Calculations with GFN1-xTB in tblite were used to find the biaxial strain in the (110) plane that brings the volume per atom of Ti2N (rutile) to 12.18 Å³ within 0.01 Å³. The computed settings are restricted to -3, -2, -1 and 0 %.

The search starts at 0 %, with a result of 12.31 Å³. Because stretching a crystal usually gives it more volume and the present value is too high, setting -1 % was taken next. It gave 12.24 Å³. A straight line through the last two runs reaches the target at about -1.9 %. The nearest available setting is -2 %, which gives 12.18 Å³. This meets the target: -2 %, with 12.18 Å³, after three runs.